The target is a volume per atom of 13.54 Å³ for Ti2TaCu3 (P3m1), with a tolerance of 0.06 Å³. We vary the pressure and compute each setting with PBEsol in GPAW. The setup permits runs at 0, 5, 10 and 15 GPa. No intermediate or further settings enter the calculation.

We begin with a run at 0 GPa. It gives 14.44 Å³.

The current value is too high. Since pressure lowers the volume per atom, the search moves to 10 GPa, which gives 13.54 Å³.

The value falls within the tolerance. We stop the search.